**Finding the biaxial strain in the (0001) plane that gives Al2O3 (R-3c) a chosen volume per atom**

My aim was to find the biaxial strain in the (0001) plane for which the volume per atom of Al2O3 (R-3c) comes to 8.11 Å³ with an accuracy of 0.01 Å³. I did this with LDA in CP2K. I could only run the calculations at -2.25, -1.5, -0.75 and 0 %.

The first calculation was at 0 %, and the result was 8.31 Å³. The value so far was too high. Since stretching a crystal usually gives it more volume, I moved to -1.5 %, which gave 8.11 Å³. The result is within the tolerance, which ended the search after two runs.